### Finding the biaxial strain in the (0001) plane at which AlB3P2N2 (P3m1) attains a target mean nearest-neighbour distance

To find the biaxial strain in the (0001) plane that gives AlB3P2N2 (P3m1) a mean nearest-neighbour distance of 1.914 Å within 0.003 Å, I ran a series of GFN1-xTB calculations with tblite. Only a fixed set of settings could be run, namely -2.4, -1.2, 0, +1.2 and +2.4 %.

The starting point was 0 %, where the value came out as 1.884 Å. It is known that stretching a crystal usually moves its atoms apart. Because the current value was too low, this pointed to +2.4 % as the next setting, and the run there gave 1.912 Å. Since this value lies within the tolerance, no further runs were needed, and the search took two runs in total.